## Locating a crystal of specified linear thermal expansion coefficient at 300 K among crystals of space group Pa-3

The 11 crystals of space group Pa-3 considered here are calculated one at a time with PBEsol in Quantum ESPRESSO 7.5, until one gives a linear thermal expansion coefficient at 300 K of 7.0 ×10⁻⁶/K within 0.2 ×10⁻⁶/K.

Earlier calculations give the shear modulus of every candidate, as set out in the following table.

```
candidate  shear modulus (GPa)
PdAs2                    54.83
RuSe2                   103.44
PtSb2                    62.07
RuTe2                    83.77
GeO2                    153.37
SnO2                    106.04
SiO2                    225.89
OsS2                    149.27
PtAs2                    92.05
AuSb2                    28.46
OsSe2                   115.67
```

The choice is guided by earlier results for crystals of space group Pa-3, in which a higher shear modulus is mostly accompanied by a smaller linear thermal expansion coefficient at 300 K.

1. The search begins with OsSe2, which gives 6.2 ×10⁻⁶/K.
2. The result falls short of the target. The next candidate is therefore RuTe2, whose shear modulus is lower at 83.77 GPa, and it yields 7.0 ×10⁻⁶/K.

That result is within the tolerance, and this crystal is therefore the one sought.